## Finding the biaxial strain in the (001) plane at which MgZnO2 (Pmn2_1) reaches a target in-plane stress

Which biaxial strain in the (001) plane gives MgZnO2 (Pmn2_1) an in-plane stress of 1.77 GPa, allowing 0.30 GPa? The answer comes from calculations with PBE, run in SIESTA. Runs can only be done at -2, -1, +1 and +2 %. Nothing in between is available.

At -2 %, the first calculation yields -3.98 GPa. We know that more stretching needs more tensile stress. With the value so far too low, the next setting to try is +1 %. It gives 1.73 GPa. The target of 1.77 GPa is met within the tolerance, and the search finishes after two runs.